Which of 8 crystals that contain boron has a band gap of 4.13 eV, within a tolerance of 0.10 eV? To answer this, the band gap is computed for each candidate in turn with rSCAN in GPAW 26.7.0. The calculations rest on crystal structures obtained beforehand by relaxation with r2SCAN+rVV10. For all candidates, the mean atomic mass is available beforehand and appears in the table that follows.

| candidate | structure | mean atomic mass (u) |
|---|---|---|
| BN | P6_3/mmc | 12.4 |
| AlBN2 | P-6m2 | 16.5 |
| B2PN | Amm2 | 16.7 |
| B2PN | Pm | 16.7 |
| InBN2 | P-6m2 | 38.4 |
| ScBN2 | P-62m | 20.9 |
| InBN2 | P-62m | 38.4 |
| GaBN2 | P-62m | 27.1 |

Earlier results for crystals that contain boron show that those with a higher mean atomic mass mostly have a smaller band gap, and this tendency guides the choice of candidates.

The first candidate is B2PN (Amm2), and its band gap comes out at 0.62 eV.

Because this value is below the target, the next calculation concerns BN, whose mean atomic mass is lower, at 12.4 u. It returns 4.07 eV.

The result matches the target of 4.13 eV, so this crystal is the one sought, found after two runs.